Calculations with PBEsol in FLEUR were used to find at which biaxial strain in the (001) plane the minimum direct gap of CaTe (rock salt) came to 2.433 eV, within 0.010 eV. The calculations could be set up only at the following settings: -3.6, -2.4, -1.2 and 0 %.

The starting point was -2.4 %, where the value came out as 2.351 eV. Since the result was too low and a single run did not show the direction, -1.2 % was tried next. The value there was 2.432 eV. That value was close enough to 2.433 eV, and the search stopped there, having taken two runs.